Which of 10 crystals of space group I-4m2 that contain selenium has a Young's modulus of 47.1 GPa, within 0.7 GPa? We calculate the Young's modulus for one candidate at a time, with SevenNet-l3i5 in SevenNet. Earlier calculations supply one number per candidate: its formation energy. The table gives these numbers.

```
candidate   formation energy (eV/atom)
Hg5Te4Se                        −0.176
ZnCd2Se2S                       −0.658
Zn5Te4Se                        −0.523
CdHg2Te2Se                      −0.277
MgZn2Se3                        −0.885
BeCd2Se2S                       −0.655
MgHg2Te2Se                      −0.410
BeHg2Te2Se                      −0.229
MgCd2Se2S                       −0.833
Cd2HgSe2S                       −0.490
```

Earlier results for crystals of space group I-4m2 that contain selenium show a pattern. Those with a higher formation energy mostly have a lower Young's modulus. This guides the choice of the next candidate.

1. We start with Cd2HgSe2S. The result is 38.6 GPa.
2. That is too low. So the next crystal should have a lower formation energy. We pick MgCd2Se2S, with −0.833 eV/atom. It gives 44.6 GPa.
3. The result is below the target. We turn to a crystal with a lower formation energy: MgZn2Se3, at −0.885 eV/atom. Its result is 47.4 GPa.

The result is within the tolerance of the target value. This crystal is the answer.